# Selection among crystals that contain oxygen by band gap

One of 12 crystals that contain oxygen is to be identified whose band gap comes to 1.319 eV, within 0.100 eV. The candidates are calculated in turn with PBEsol in CP2K.

The following table lists the candidates together with their formation energy, taken from earlier calculations.

```
candidate           formation energy (eV/atom)
WMoO6 (P4/mmm)                         −2.0711
HfVO4 (I-4m2)                          −2.9733
Sr3Tc2O8 (R-3m)                        −2.0981
WO2 (rutile)                           −2.0195
LuSc2AlO6 (P-6m2)                      −3.3367
NaTi2BiO6 (Fm-3m)                      −2.3964
AgNbO3 (P4/mbm)                        −1.8572
SrCaFePbO6 (F-43m)                     −1.7731
LaNbSi2O8 (I-4m2)                      −2.7784
ScAl2BiO6 (R3)                         −2.6324
BaTiAl2O6 (R32)                        −2.7566
Sc2Si2O7 (C2/m)                        −3.2241
```

The selection relies on a trend found earlier for crystals that contain oxygen: a higher formation energy mostly accompanies a smaller band gap.

1. The first candidate is AgNbO3, whose band gap comes out as 0.680 eV.
2. Being below the target, the result points to a crystal with a lower formation energy. For WMoO6, with −2.0711 eV/atom, the calculation gives 0.000 eV.
3. Contrary to expectation, the calculation for WMoO6 moves the result away from the target. The formation energy is therefore not decisive by itself. The search is continued. Since the value is too low, the search moves to a lower formation energy and takes ScAl2BiO6 (−2.6324 eV/atom), which yields 2.739 eV.
4. By a linear estimate, the target corresponds to a formation energy of about −2.3414 eV/atom. The candidate nearest to this, NaTi2BiO6 at −2.3964 eV/atom, yields 1.356 eV.

This crystal is therefore the one sought, and the search ends.